**Target band gap of CaMgF4 (Cmmm) reached through the strain along [100] under uniaxial stress**

Calculations with PBE in Elk are used to find the strain along [100] under uniaxial stress at which CaMgF4 (Cmmm) has a band gap of 6.591 eV, to within 0.005 eV. Calculations are available for 0, +1.2, +2.4 and +3.6 % only.

A first run at 0 % gives 6.686 eV. The first run was made at the extreme setting and gave a value that is too high, so only settings on one side remain. The next run, at +1.2 %, gives 6.657 eV. From the last two runs, a straight line suggests about +3.9 %. The closest setting available is +3.6 %, which yields 6.588 eV. The target of 6.591 eV is met within the tolerance, and the search is stopped.